Locating the strain along [100] under uniaxial stress at which SiGeO4 (Cmmm) attains a prescribed uniaxial stress

The question here is at which strain along [100] under uniaxial stress the uniaxial stress of SiGeO4 (Cmmm) reaches 3.623 GPa, within 0.700 GPa, and calculations with PBE+D3 in CP2K are used to answer it. Runs are possible at no settings other than -1.6, -0.8, +0.8 and +1.6 %, so the question can be answered only to within the spacing of this set.

A first calculation at -0.8 % yields -3.785 GPa.

It is known that more stretching needs more tensile stress. With the current value too low, this fixes the side on which the search must continue, and the run with +0.8 % returned 3.537 GPa.

That is close enough to 3.623 GPa, so no further run is needed.